## Progress on adjusting biaxial strain in the (0001) plane to bring the band gap of Al5GaN6 (P31m) to a target value

We want to find the biaxial strain in the (0001) plane at which the band gap of Al5GaN6 (P31m) comes to 3.476 eV, to within 0.020 eV, using PBE+D3(BJ) calculations in Quantum ESPRESSO. We did not relax the structures with the same method. They had been relaxed with PBEsol before these calculations. The setup allows runs at -0.8, 0, +0.8 and +1.6 % only, and nothing in between.

At 0 %, the starting point, the result is 3.768 eV. This is too high. A single run says nothing about which way the value moves, so we tried +1.6 % as well and got 3.466 eV. The value is within the tolerance, and we stopped the search at this point, after two runs in total.